SrPd2As2 (I4/mmm): choosing the biaxial strain in the (001) plane to reach a target volume per atom

Using PBEsol in GPAW 26.7.0, we look for the biaxial strain in the (001) plane at which the volume per atom of SrPd2As2 (I4/mmm) equals 19.856 Å³ to within 0.030 Å³. We can run the calculation at 0, +1, +2 and +3 %, and at no other setting.

A first run at 0 % yields 19.480 Å³.
The result so far is too low, and stretching a crystal usually gives it more volume. On that basis the search continues with +1 %, which returns 19.669 Å³.
From the last two runs, a linear estimate gives about +2.0 %. At +2 %, the nearest available setting, the result is 19.867 Å³.
The result lies within the tolerance, which completes the search after three runs.